The minimum direct gap as a selection criterion for crystals of space group I4_1/amd that contain oxygen

This experiment searches 11 crystals of space group I4_1/amd that contain oxygen for a minimum direct gap of 2.801 eV, allowing 0.100 eV either way. Each candidate is calculated separately with LDA, using GPAW. Before these calculations, the crystal structures had been relaxed with r2SCAN. Known values of the mean atomic mass for the candidates are as follows.

```
candidate,mean atomic mass (u)
ScPO4,23.3
BaAg2O2,77.0
YPO4,30.6
LiInO2,38.4
BaAu2O2,112.7
MgZnO2,30.4
BaLi2O2,36.6
CaZnO2,34.4
HfO2,70.2
LuVO4,48.3
BaCu2O2,59.3
```

For crystals of space group I4_1/amd that contain oxygen, earlier results suggest that the mean atomic mass and the minimum direct gap mostly move in opposite directions. Candidates with a higher mean atomic mass are therefore expected to have a smaller minimum direct gap. The first run is for MgZnO2 and gives 3.137 eV. The value is too high, so the search turns to a higher mean atomic mass: LiInO2, at 38.4 u, gives 2.532 eV. A linear estimate from the last two results places the target near a mean atomic mass of 34.8 u. The closest remaining candidate is CaZnO2, with 34.4 u, which yields 2.963 eV. Because the last result exceeds the target, BaLi2O2 is taken next for its higher mean atomic mass of 36.6 u. Its result is 2.733 eV. The deviation is within the tolerance. The crystal sought has therefore been found after four runs.